### Selecting one of the films with (110) faces by its electron affinity

Target: an electron affinity of 1.4 eV ± 0.2 eV. Candidates: 14 films with (110) faces. Method: PBE, ABINIT 10.8.3, one candidate per run. For each candidate, the band gap is already available from previous calculations, as follows.

| candidate | crystal structure | film | band gap (eV) |
|---|---|---|---|
| NaLiSi4N6(110) | – | 9 Å, Na at the surface | 3.07 |
| SiC(110) | zinc blende | 12.4 Å, H-capped | 1.83 |
| SiGe(110) | zinc blende | 6.0 Å, H-capped | 1.55 |
| SnS(110) | Pnma | 3.8 Å | 1.04 |
| Si(110) | Ia-3 | 7.1 Å, H-capped | 1.12 |
| SiSe2(110) | I-42d | 6.3 Å | 1.82 |
| AlB2P3(110) | Cmc2_1 | 15.5 Å | 0.92 |
| CsRbPtCl6(110) | F-43m | 11.0 Å | 1.89 |
| KI(110) | CsCl type | 6.1 Å | 3.12 |
| AlP(110) | zinc blende | 5.8 Å | 0.42 |
| LiPN2(110) | I-42d | 8.1 Å | 2.91 |
| CdO(110) | zinc blende | 10.9 Å | 0.48 |
| KCl(110) | CsCl type | 10.9 Å | 4.19 |
| MgO(110) | rock salt | 7.5 Å | 1.89 |

For films with (110) faces, previous results show that the electron affinity is mostly smaller where the band gap is larger. The next candidate is chosen with this in mind.

1. AlP(110) is calculated first, giving an electron affinity of 5.2 eV.
2. Above target. Next: KI(110), larger band gap (3.12 eV). Result: 2.0 eV.
3. This is too high, so a crystal with a larger band gap is taken next: KCl(110), with 4.19 eV. It gives 1.4 eV.

This is the crystal that was sought, and the search ends.